## Volume per atom of Ga3AlAs4 (P-43m) versus pressure: search for a target value

For Ga3AlAs4 (P-43m), the pressure giving a volume per atom of 21.88 Å³ (within 0.08 Å³) is determined by r2SCAN calculations in GPAW 26.7.0. Only the settings 0, 2, 4 and 6 GPa are accessible to the calculations.

Starting at 0 GPa, the result is 22.91 Å³.

The result so far is too high. The search continues on the side indicated by the fact that pressure lowers the volume per atom, with 2 GPa giving 22.34 Å³.

A straight line through the two latest results meets the target near 3.6 GPa, so 4 GPa is run next. It gives 21.84 Å³.

This is within tolerance of the target, 21.88 Å³, and the search ends after three runs.

All runs described above, in the order performed:

```
pressure (GPa),volume per atom (Å³)
0,22.91
2,22.34
4,21.84
```